### Locating a specified formation energy among crystals of space group C2 that contain carbon

This memo records a search among 10 crystals of space group C2 that contain carbon for a formation energy of 0.504 eV/atom within 0.090 eV/atom, calculating one candidate at a time with PBE in GPAW 26.7.0.

The table below gives the mean atomic mass of every candidate, which is known beforehand.

```
candidate,mean atomic mass (u)
GeSe4C,67
Al4Ga8C3,47
Hf2Ta3WC6,96
Si3Pb2C5,56
Si2CO6,18
NaLiC2,13
Si3Ge5Sn2C10,40
Si3GeC2,30
Si2SnCO8,26
Ge3Pb2C5,69
```

Earlier results for crystals of space group C2 that contain carbon show that a higher mean atomic mass mostly goes with a higher formation energy. This guides the choice among crystals of space group C2 that contain carbon.

Starting with Ge3Pb2C5, the calculated formation energy is 0.834 eV/atom.

The result is above the target, so the next candidate has a lower mean atomic mass: Si3Pb2C5, at 56 u. It gives 0.485 eV/atom.

This crystal meets the target of 0.504 eV/atom within tolerance. The search ends after two runs.